We seek the biaxial strain in the (0001) plane that brings the minimum direct gap of AlGa2As3 (P3m1) to 0.81 eV. The tolerance is 0.01 eV. Calculations use PBEsol in GPAW 26.7.0. Calculations are available only at -2.25, -1.5, -0.75 and 0 %.

At 0 %, the result is 0.67 eV. The search began at an end of the available settings. That result falls short of the target. The next candidate is -0.75 %, on the only side left. It yields 0.73 eV. Drawing a straight line through the last two results points to about -1.75 %. At the nearest setting, -1.5 %, the result is 0.78 eV. A straight line through the last two points meets the target near -1.95 %. We take -2.25 %, the nearest setting, which gives 0.82 eV. The target is reached within the tolerance. In total, four runs were made.